Search of crystals of four elements for a set value of elastic constant C12

Calculations with PET-OMAD-S in UPET are used to find, among 13 crystals of four elements, one whose elastic constant C12 is 69.9 GPa within 6.0 GPa. Candidates are taken one at a time. Previous calculations give the volume per atom for each of the candidates. These values are set out in the table that follows.

```
candidate          volume per atom (Å³)
ZnHgSeS (P3m1)                    23.74
MgZnSeS (P3m1)                    22.45
K2TaVO6 (Fm-3m)                   11.68
Al2InSb2As (P3m1)                 28.68
MgCdAgSn (F-43m)                  20.86
Ta3WSi4C8 (I-4m2)                 12.02
NbMo2CN2 (P-6m2)                  10.22
GaCu2BS4 (I-4)                    15.93
Li2TaSbO6 (P4/m)                  11.25
ZrTaV2N4 (R-3m)                    9.78
Ta4V6SiGe (P-3m1)                 14.42
SrMg2InSn (I4mm)                  27.25
ZrTi2CN2 (I4/mmm)                 10.50
```

In earlier results for crystals of four elements, a lower elastic constant C12 was mostly found where the volume per atom was larger. This relation, limited to crystals of four elements, is used to select candidates.

Beginning with Li2TaSbO6, the result is 127.5 GPa. Since the result exceeds the target, MgCdAgSn is chosen next for its larger volume per atom of 20.86 Å³. Its value is 69.2 GPa. This crystal matches the target within the tolerance and is the one sought.